At which pressure does the lattice parameter a of YRh (CsCl type) reach 3.401 Å, within 0.003 Å? Calculations with r2SCAN in VASP 6.6.1 are used to find out. Runs can be performed at 0, 2, 4 and 8 GPa and at no other settings.

Run one is made at 0 GPa and gives 3.418 Å.
So far the result is too high. It is known that pressure usually shortens the lattice parameters. The search therefore moves to 2 GPa, which gives 3.399 Å.
The target was 3.401 Å. This result is within the tolerance, so no further run is needed.
By interpolation between the runs, the value of exactly 3.401 Å falls at about 1.79 GPa.